This part of the data set records a search for the pressure that brings the lattice parameter a of Zr2PbO3 (P-6m2) to 3.116 Å, to within 0.003 Å, using calculations with PBEsol in VASP. The settings available for runs are 0, 3, 6 and 9 GPa, and each run uses exactly one of them.

A first calculation at 0 GPa returns 3.137 Å. The result up to here was too high. Given that pressure usually shortens the lattice parameters, the appropriate next setting was 6 GPa, and it gave 3.095 Å. A straight line through the last two runs reaches the target at about 3.0 GPa. The nearest available setting is 3 GPa, and the run there gives 3.115 Å. As this lies within the tolerance of the target, the search ended at this point.